This search covers 10 crystals that contain cadmium. The goal is a density of states near the Fermi level of 0.243 states/eV per atom, within 0.020 states/eV per atom. Candidates are calculated one at a time with PW91 in SIESTA. The atomic positions and cells had already been relaxed with PBEsol.

The mean atomic mass is already known for each candidate. The table lists it.

| candidate | mean atomic mass (u) |
|---|---|
| Al5Cd2 (I4/mmm) | 51.4 |
| CdAg (CsCl type) | 110.1 |
| CdFe4P4S (I4/mmm) | 49.2 |
| Mn4CdS5 (R-3m) | 49.2 |
| Ti4CdP4S (I4/mmm) | 46.0 |
| Cd7Si (P4/mmm) | 101.9 |
| CdGeN2 (P3m1) | 53.3 |
| Mn4CdP4S (I4/mmm) | 48.8 |
| CdCu2SnO4 (P-3m1) | 52.8 |
| Cd5TeSe2S2 (R-3m) | 91.2 |

Among crystals that contain cadmium, a higher mean atomic mass mostly goes with a lower density of states near the Fermi level. This is known from earlier results. It guides the choice of candidates.

The first candidate is Ti4CdP4S. Its density of states near the Fermi level comes out as 0.765 states/eV per atom.

The last result is too high. We therefore try CdAg, whose mean atomic mass of 110.1 u is higher. This gives 0.249 states/eV per atom.

The result is close enough to the target. This crystal is the answer.